Pressure required for a given lattice parameter a of GeO2 (rutile)

Question: at which pressure does the lattice parameter a of GeO2 (rutile) reach 4.343 Å, within 0.004 Å? Calculations with rigid-ion Morse in LAMMPS are used to answer it. For this search, runs are limited to 0, 4, 8 and 16 GPa.

Run 1 is made at 0 GPa. Result: 4.426 Å. With the result too high, the search turns to the side indicated by physics: pressure usually shortens the lattice parameters. Accordingly, 8 GPa is run next and returns 4.382 Å. A straight line through the last two runs reaches the target at about 15.1 GPa. The nearest available setting is 16 GPa, which gives 4.345 Å. The value is within the tolerance. The search ends.